# Finding the biaxial strain in the (11-20) plane that gives MoSe2 (P6_3/mmc) a target band gap

At what biaxial strain in the (11-20) plane does MoSe2 (P6_3/mmc) reach a band gap of 0.95 eV, to within 0.01 eV? To find out, we run r2SCAN calculations in VASP at several settings. The geometries going into these calculations come from a prior relaxation with HSE06+D3. You can choose from -3, -1.5, 0, +1.5 and +3 %. Other settings cannot be run.

Our first setting is +1.5 %, which gives 1.09 eV. This is too high. To find out which way the value moves, we make a second run at +3 % and get 1.14 eV. Going by a straight line through the two latest results, the target should be at roughly −2.7 %. So we take −3 %, the nearest available, and obtain 0.87 eV. Drawing a straight line through the last two points puts the target near −1.2 %. We run at −1.5 %, the closest setting we can use, and get 0.95 eV. This is within the tolerance of the target, so the search stops here.